At which pressure does the lattice parameter a of Hg3PbTe3Se (P4/mmm) reach 5.932 Å, within 0.010 Å? Calculations with PBEsol in Quantum ESPRESSO answer this. Runs are available only at 0, 1.5, 3, 4.5 and 6 GPa.

The run at 0 GPa comes first and gives 6.096 Å. It is known that pressure usually shortens the lattice parameters. The value so far being too high, 1.5 GPa was chosen next and gave 6.035 Å. A straight line through the last two runs reaches the target at about 4.0 GPa. The nearest available setting, 4.5 GPa, gives 5.937 Å. The target of 5.932 Å is met within the tolerance, and the search is complete.

Below, each run appears in the order in which it was made.

| pressure (GPa) | a (Å) |
|---|---|
| 0 | 6.096 |
| 1.5 | 6.035 |
| 4.5 | 5.937 |